The biaxial strain in the (001) plane required for the maximum zone-centre phonon frequency without LO shift of NbCu3Se4 (P-43m) to reach 319 cm⁻¹, within a tolerance of 1 cm⁻¹, is located by a series of PBEsol runs in VASP. Only the settings -4.5, -3, -1.5 and 0 % were accessible to the calculations.

A value of 316 cm⁻¹ results from the initial calculation at 0 %.

The value from the first run at an extreme setting was found to be too low, which left settings on one side only. -3 % was taken next and gave 323 cm⁻¹.

A linear estimate from the last two runs places the target near -1.3 %, so the closest available setting, -1.5 %, is used next and yields 319 cm⁻¹.

This result is within the tolerance, so the search was concluded.